Finding the pressure that gives Li5Cl2F3 (R-3m) a set minimum direct gap

This section looks at the minimum direct gap of Li5Cl2F3 (R-3m). We look for the pressure where it equals 4.662 eV, within 0.009 eV. All runs use PBEsol in VASP 6.6.1. The runs are limited to 0, 1.5, 3 and 6 GPa.

We begin with a run at 0 GPa. It gives 4.588 eV. The search started at one end of the range, and the result was too low. That leaves only the settings on one side. I chose 3 GPa for the next run. The result was 4.683 eV.

The target lies between the results at 0 GPa and 3 GPa. So the next run is at 1.5 GPa, between the two. It gives 4.637 eV. The search ends without a match. The target is 4.662 eV. The results for 1.5 GPa and 3 GPa lie on either side of it, but neither is close enough. The best is 3 GPa, which gave 4.683 eV. Linear interpolation puts the target at about 2.3 GPa.